Searching crystals of 5 elements for a given formation energy

Here the aim is to find, among 12 crystals of 5 elements, one with a formation energy of -0.602 eV/atom, within 0.100 eV/atom. The calculations use PBE in GPAW 26.7.0 and cover one candidate at a time. For each candidate, the known mean atomic mass is listed below.

| candidate | structure | mean atomic mass (u) |
|---|---|---|
| Cs2CdFeC6N6 | Fm-3m | 36.9 |
| HfSiGeSnO8 | Cm | 43.8 |
| ScGe2Sb3Te4Se4 | C222 | 98.7 |
| ZrTiSiSnO8 | P-1 | 34.5 |
| Ba4Nb2AlFeO12 | Amm2 | 50.5 |
| Al2In2SbAs2P | Pmm2 | 73.3 |
| Mg3Zn3Hg2Se4S4 | P1 | 69.6 |
| SrNbCrGeO6 | F-43m | 40.1 |
| ZrHf2Si4SnO16 | Immm | 39.0 |
| MgZn2CdTe2Se2 | Cmm2 | 85.1 |
| Na3Sc3Ag6AsP5 | P3 | 60.0 |
| Ta2PtWSiGe3 | Pm | 123.3 |

The choice is guided by earlier results. For crystals of 5 elements, those with a higher mean atomic mass mostly show a higher formation energy. First, Ta2PtWSiGe3 is calculated. The result is -0.005 eV/atom. The value is too high. So the search moves to a lower mean atomic mass. The next candidate is ScGe2Sb3Te4Se4 (98.7 u), which gives -0.272 eV/atom. A linear estimate from the last two results places the target near a mean atomic mass of 68.3 u. The closest remaining candidate is Mg3Zn3Hg2Se4S4 (69.6 u). It gives -0.826 eV/atom. A straight line through the last two results puts the target at a mean atomic mass of about 81.4 u. Of the candidates left, MgZn2CdTe2Se2 comes nearest, at 85.1 u. It gives -0.667 eV/atom. That matches the target. No further crystal needs to be checked.